This part of the report searches for the pressure that gives AlGaAsP (Pmm2) a lattice parameter c of 5.5566 Å, within 0.0050 Å, based on calculations with PBEsol in CP2K. Only the settings 0, 1.5, 3 and 4.5 GPa were available for the runs.

Starting at 0 GPa, the calculation returns 5.5929 Å. Physics gives a clear hint here: pressure usually shortens the lattice parameters. With the value too high, the next setting to try was 3 GPa, and it produced 5.5257 Å. From a linear estimate based on the last two runs, the target should be reached at about 1.6 GPa. Running at the nearest available setting, 1.5 GPa, gives 5.5590 Å. That is within the tolerance, so this run concluded the search.

The following table brings together each of these runs, listed in the order they were done.

```
pressure (GPa),c (Å)
0,5.5929
3,5.5257
1.5,5.5590
```